Which biaxial strain in the (001) plane gives Cr2CoSe4 (C2/m) a maximum lasting d-shell moment of 3.031 μB, within 0.006 μB? This is determined with PBEsol+DMFT in w2dynamics. Structures were relaxed beforehand with PBEsol. DMFT describes the paramagnet at 600 K. Calculations can be run at -1.5, 0, +1.5 and +3 % only.

Starting at 0 % gives 3.090 μB. Too high, with no direction known from one run. A second run at -1.5 % yields 3.033 μB. This is within the tolerance. The search is complete after two runs.